Matching a wanted volume per atom within crystals of three elements

Among 11 crystals of three elements, the workflow searches for one with a volume per atom of 10.303 Å³ within 0.700 Å³. The volume per atom is obtained from PBE calculations in VASP, one candidate at a time.

The search is guided by the mean atomic mass, which is known for each candidate and listed here.

| candidate | structure | mean atomic mass (u) |
|---|---|---|
| Ge2SnN4 | Cc | 45.7 |
| MgAgF3 | cubic perovskite | 37.8 |
| PrSbTe | P4/nmm | 130.1 |
| Ca2Mn6P5 | I4/mmm | 43.4 |
| Li2CuF3 | I4/mmm | 22.4 |
| Cd3Se2S | P3m1 | 87.9 |
| CoNi2Pd | Cmmm | 70.7 |
| NaInCl4 | R-3m | 46.6 |
| MnFeB2 | Pmn2_1 | 33.1 |
| Si3Ge3N8 | Cc | 29.6 |
| VNiCu | Imm2 | 57.7 |

Earlier results for crystals of three elements show that those with a higher mean atomic mass mostly have a larger volume per atom. The next candidate is chosen with this in mind.

For the first candidate, NaInCl4, the calculation gives 25.041 Å³.

The result is above the target. The search therefore moves to a crystal with a lower mean atomic mass, Li2CuF3 (22.4 u), which gives 10.432 Å³.

This value matches 10.303 Å³ within the tolerance, so this crystal is the one that was looked for.